# Finding the pressure that gives ZrZn2 (cubic Laves) a chosen lattice parameter a

The aim here is a lattice parameter a of 7.341 Å for ZrZn2 (cubic Laves), to within 0.010 Å, by adjusting the pressure. Each trial is a calculation with MACE-MPA-0 in MACE 0.3.16. The calculations can only be carried out at a fixed set of settings, namely 0, 2.5, 5 and 7.5 GPa.

The first run, at 0 GPa, gives 7.372 Å.

The value so far is too high. Since pressure usually shortens the lattice parameters, the next setting to try is 2.5 GPa, on the side this points to. It gives 7.314 Å. The search ends without a match. Between 0 GPa and 2.5 GPa, which sit next to each other among the available settings, the result passes through 7.341 Å, but neither run lands close enough. Of the two, 2.5 GPa comes nearest, at 7.314 Å. Interpolating in a straight line suggests the target would be reached at about 1.3 GPa.